The question here is at which pressure the density of TiMoSiC (R3m) reaches 5.985 g/cm³, within 0.020 g/cm³. We answer it with r2SCAN calculations in VASP. The set of settings that can be run is fixed to 0, 1.5, 3 and 6 GPa.

Running at 1.5 GPa first, we obtain 5.897 g/cm³. Running 6 GPa next gives 6.032 g/cm³. This setting was chosen because the value was too low and pressure raises the density. From the last two runs, a linear estimate lands at about 4.4 GPa. The closest setting we have is 3 GPa. There the value is 5.944 g/cm³. This search finishes without a setting inside the tolerance. The target of 5.985 g/cm³ sits between the results of the neighbouring settings 3 GPa and 6 GPa. The better of the two is 3 GPa, giving 5.944 g/cm³, and a straight line between them meets the target at roughly 4.4 GPa.